The aim is to find the biaxial strain in the (11-20) plane that brings the density of GaAs (wurtzite) to 5.48 g/cm³ within 0.02 g/cm³. We calculate this with bond-order in LAMMPS 22 Jul 2025. We compute this quantity only at -3, -1.5, 0, +1.5 and +3 %.

Starting at −1.5 %, we obtain a value of 5.39 g/cm³. The value so far is too low. Since stretching a crystal usually lowers its density, the next run uses −3 %, which gives 5.49 g/cm³. With this value inside the tolerance around the target of 5.48 g/cm³, the search concludes.